**Finding a crystal with a wanted longitudinal speed of sound among crystals of space group C2/m**

The question is which of 10 crystals of space group C2/m has a longitudinal speed of sound of 2.96 km/s, within 0.20 km/s. We calculate the longitudinal speed of sound with PET-OMAD-S in UPET, one candidate at a time.

Below are the values of mean nearest-neighbour distance for all candidates, as obtained in earlier calculations.

| candidate | mean nearest-neighbour distance (Å) |
|---|---|
| Sc3GaIn2N6 | 2.203 |
| Sc2Ga2InN5 | 2.152 |
| BaSrAl8 | 2.805 |
| Al3Sn | 2.865 |
| Nb8CN7 | 2.187 |
| Ba3Ge7Pb2 | 2.911 |
| TaNb5C2N4 | 2.172 |
| TaNb3V2C6 | 2.125 |
| Cd2Pb3Te5 | 3.063 |
| Ba3Ge2Pb7 | 3.174 |

For crystals of space group C2/m, previous results suggest that the mean nearest-neighbour distance and the longitudinal speed of sound tend to move in opposite directions: a larger mean nearest-neighbour distance mostly means a lower longitudinal speed of sound. The search makes use of this.

For the first candidate, Nb8CN7, the result is 7.86 km/s.

Too high. We therefore moved to a larger mean nearest-neighbour distance and took Cd2Pb3Te5, with 3.063 Å. It yields 2.93 km/s.

This crystal is the one we were looking for, so the search stops here.